Searching crystals that contain lanthanum for the desired density of states near the Fermi level

Among 8 crystals that contain lanthanum, the one with a density of states near the Fermi level of 1.41 states/eV per atom, within 0.04 states/eV per atom, was sought by calculating one candidate after another with LDA in PySCF 2.15.1. Before these calculations, all structures were relaxed with PBEsol. For every candidate, the table below gives the mean atomic mass, which was known beforehand.

```
candidate,mean atomic mass (u)
La8S (P-62m),127
La8Te (P-62m),138
LaIrSi3 (I4mm),83
La2HgSi2Pb (Imm2),124
LaB6 (Pm-3m),29
La2Ge (P6_3/mmc),117
LaZn3Si2 (P6/mmm),65
La8Se (P-62m),132
```

Among crystals that contain lanthanum, a higher mean atomic mass has mostly gone along with a higher density of states near the Fermi level in earlier results, which served as a guide in this search. The first candidate is La2HgSi2Pb, whose density of states near the Fermi level comes out as 0.35 states/eV per atom. To raise the value, the search moves to a higher mean atomic mass and takes La8Te (138 u), which gives 1.39 states/eV per atom. The value is close enough to 1.41 states/eV per atom to identify this crystal as the one sought, after two runs.